The pressure at which MgAl2O4 (spinel) reaches a given volume per atom

The runs below search for the pressure that gives MgAl2O4 (spinel) a volume per atom of 9.424 Å³, allowing 0.010 Å³ either way. They were done with PET-OMAD-S in UPET 0.3.1. Within this data set, results can only be looked up at 0, 1.5, 3 and 4.5 GPa.

The first setting tried is 0 GPa, and the result is 9.530 Å³.

The value so far is too high. Since pressure lowers the volume per atom, the next run uses 3 GPa, which gives 9.381 Å³.

Following a straight line through the two most recent runs, the target would be met at roughly 2.1 GPa. At 1.5 GPa, the nearest setting, the result is 9.454 Å³.

No available setting gives a result close enough to 9.424 Å³. The target lies between the results of two neighbouring settings, 1.5 GPa and 3 GPa, and neither is within the tolerance. 1.5 GPa comes closest, with 9.454 Å³. On a straight line between the two results, the target falls at about 2.1 GPa.